At what share of Sn replaced by Bi does SnSeS (Cm) reach a lattice parameter a of 13.006 Å, within 0.008 Å? I addressed this with a series of PBE+D3(BJ) calculations in VASP. Calculations can be carried out only at the following settings: 0, 8.33, 12.5 and 25 %.

The initial calculation at 25 % resulted in 13.160 Å. Starting from an extreme setting gave a value that was too high. With every remaining setting on one side, 8.33 % was tried next, and the result was 13.057 Å. The last two runs, joined by a straight line, point to about 0.1 %. At 0 %, the closest available setting, I obtained 13.001 Å. This is close enough to 13.006 Å to fall within the tolerance, so no further runs were needed.